We look for the thickness of a film with (010) faces that brings the density of states near the Fermi level of WMo (Cmmm) to 0.69 states/eV per atom, with a tolerance of 0.01 states/eV per atom. The calculations use PBE as implemented in VASP. Runs can be carried out at 6.7, 9, 11.2 and 13.5 Å but not in between or beyond these settings.

A first calculation at 9 Å yields 0.83 states/eV per atom.

Since the result is too high and the direction is not yet known, a second run at 6.7 Å is needed. It yields 0.91 states/eV per atom.

We went the wrong way, so the next run goes to 13.5 Å instead. It gives 0.69 states/eV per atom.

The result falls within the tolerance, which completes the search in three runs.

Here are all of the runs from this part, in the order in which they were made.

```
thickness (Å)  DOS within 0.2 eV of the Fermi level (states/eV per atom)
9                                                                   0.83
6.7                                                                 0.91
13.5                                                                0.69
```